Selecting a crystal from films that contain cadmium by its ionisation energy

Which of 9 films that contain cadmium has an ionisation energy of 5.52 eV, within 0.04 eV? To answer this, the ionisation energy was calculated one candidate at a time using PBEsol in GPAW. These calculations start from crystal structures which had been relaxed with PBE beforehand. The following table summarises the band gap of each candidate as known from earlier calculations.

| candidate | crystal structure | film | band gap (eV) |
|---|---|---|---|
| Cd3Te2S(10-10) | – | 12 Å, S at the surface | 0.9 |
| ZnCdHgTe3(010) | – | 9 Å, Te at the surface | 1.1 |
| SrCdPbP2(0001) | – | 15 Å, Pb at the surface | 0.3 |
| Cd3SeS2(11-20) | P3m1 | 4.3 Å | 2.2 |
| Cd2Hg2SeS3(11-20) | P3m1 | 8.5 Å | 1.2 |
| Cd2TeSe(110) | – | 9 Å, Se at the surface | 1.1 |
| Cd3Hg3Te2Se4(11-20) | – | 7 Å, Se at the surface | 0.8 |
| CdSO4(100) | Pmn2_1 | 6.6 Å | 2.7 |
| MnCdS2(100) | Pmn2_1 | 8.2 Å | 0.8 |

The choice of candidates was guided by earlier results for films that contain cadmium, which show that those with a larger band gap mostly have a higher ionisation energy as well.

The first calculation was done for Cd2Hg2SeS3(11-20), and the result is 5.90 eV. Since the result is too high, I chose a crystal with a smaller band gap next, namely Cd3Hg3Te2Se4(11-20) (0.8 eV), and it gives 5.50 eV. This value is sufficiently close to the target, so this crystal is the one the search was aiming for.